MgMoN2 (P6_3/mmc): locating the biaxial strain in the (0001) plane that yields a chosen band gap

The aim is to find the biaxial strain in the (0001) plane that brings the band gap of MgMoN2 (P6_3/mmc) to 0.48 eV, within a tolerance of 0.04 eV. The calculations are carried out with PBEsol in FLEUR MaX-R8.1. It should be recorded that runs were possible at -1.5, 0, +1.5 and +3 % and at no other settings.

The initial run at 0 % returned 0.74 eV. As the value is too high and the direction is not yet known, a second point was calculated at −1.5 %. The result was 0.93 eV. A straight line through the last two runs reaches the target at about +2.1 %. The nearest available setting, +1.5 %, gave 0.46 eV. The target is thus met within the tolerance, and the search concludes.